Finding the pressure at which SnPbSeS (R3m) reaches a chosen volume per atom

We want to know the pressure for which the volume per atom of SnPbSeS (R3m) comes to 25.2 Å³ within 0.1 Å³. Calculations with PBEsol, carried out in ABINIT 10.8.3, will tell us. Keep in mind that runs are available only at 0, 1, 2 and 3 GPa, so the answer has to be one of these values.

At 0 GPa, where we start, the calculation gives 26.0 Å³.

Our current result is too high, and we know that pressure lowers the volume per atom. This tells us which side of the range to search, and the next run, with 2 GPa, gives 25.2 Å³.

This lies within the tolerance of the target, so the search ends here.